Suppose we need a volume per atom of 17.15 Å³, within 0.50 Å³, and have 12 crystals that contain sulfur to choose from. Using PBEsol in the unnamed code, we calculate the volume per atom of one candidate after another. The mean atomic mass of every candidate is already known:

| candidate | mean atomic mass (u) |
|---|---|
| KTlS2 (R-3m) | 77 |
| Nb2CS (P6_3/mmc) | 57 |
| SnS (zinc blende) | 75 |
| ZnCd7S8 (P3m1) | 69 |
| Ga2S3 (Cc) | 47 |
| TiS (R-3m) | 40 |
| Al2CdS4 (I-4) | 42 |
| BaAg2GeS4 (I-42m) | 69 |
| CaS (rock salt) | 36 |
| Na2S (P-3m1) | 26 |
| BaZrS3 (Pnma) | 65 |
| Hg3Se2S (P3m1) | 132 |

Among crystals that contain sulfur, a higher mean atomic mass mostly goes with a larger volume per atom, according to earlier results. This helps us choose.

1. Candidate one is Nb2CS, and its volume per atom is 13.37 Å³.
2. This lies below the target. A crystal with a higher mean atomic mass comes next, namely KTlS2 (77 u), and the result is 24.86 Å³.
3. A linear estimate from the last two results points to a mean atomic mass near 64 u. The closest remaining candidate is BaZrS3, at 65 u, which gives 24.26 Å³.

Here the search finds nothing. Going by the results and by the rule that guided the search, the mean atomic mass of the wanted crystal should lie between 57 u and 65 u. No untried candidate has a mean atomic mass in that range. Of all results, the one for Nb2CS came closest, at 13.37 Å³.